We ask at which biaxial strain in the (001) plane the density of Y2ScInN4 (Cm) reaches 6.083 g/cm³, within 0.020 g/cm³, and answer this with PET-OMAD-S calculations in UPET. It should be kept in mind that the calculations were restricted to -2, -1, 0, +1 and +2 %.

Starting at 0 %, the result is 6.234 g/cm³.

The current value is too high, and the physics offers a clear guide here: stretching a crystal usually lowers its density. Following this, the search turns to +2 %, where the value is 6.086 g/cm³.

With the result now inside the tolerance, the search ends. It required two runs in all.